### Matching a target Debye temperature within a set of crystals of space group P4/mmm

The question here is which of 11 crystals of space group P4/mmm has a Debye temperature of 511.7 K to within 10.0 K. We calculate the Debye temperature candidate by candidate with PET-OMat-S, using UPET.

For reference, the table below lists the mean nearest-neighbour distance of each candidate, taken from earlier calculations.

\begin{tabular}{lr}
\hline
candidate & mean nearest-neighbour distance (Å) \\
\hline
NiPd & 2.63 \\
CoPdSi2 & 2.48 \\
NbCo6Mo & 2.53 \\
TaNbRu2 & 2.72 \\
Ba2NbFeO6 & 2.18 \\
Fe6CuPt & 2.54 \\
Ti3NbN4 & 2.11 \\
Mn2PdRh & 2.66 \\
TaRu & 2.76 \\
LiBi & 3.21 \\
Fe4Ni2PdPt & 2.60 \\
\hline
\end{tabular}

For crystals of space group P4/mmm, earlier results indicate that the Debye temperature is mostly lower where the mean nearest-neighbour distance is larger. We rely on this when choosing candidates.

1. The search starts with Fe4Ni2PdPt, which gives 405.4 K.
2. To bring the result up, we pick a crystal with a smaller mean nearest-neighbour distance, namely CoPdSi2 (2.48 Å), and obtain 262.4 K.
3. The rule of thumb fails for CoPdSi2, whose result moved away from the target. The mean nearest-neighbour distance is clearly not all that counts, but we keep going. Since the value is too low, the next candidate should have a smaller mean nearest-neighbour distance. We chose Ti3NbN4, with 2.11 Å, and found 740.9 K.
4. The last two results, joined by a straight line, suggest a mean nearest-neighbour distance of about 2.29 Å. Among the remaining crystals, Ba2NbFeO6 with 2.18 Å is closest. Its result is 516.2 K.

This is close enough to 511.7 K to satisfy the tolerance, and we take this crystal as the result.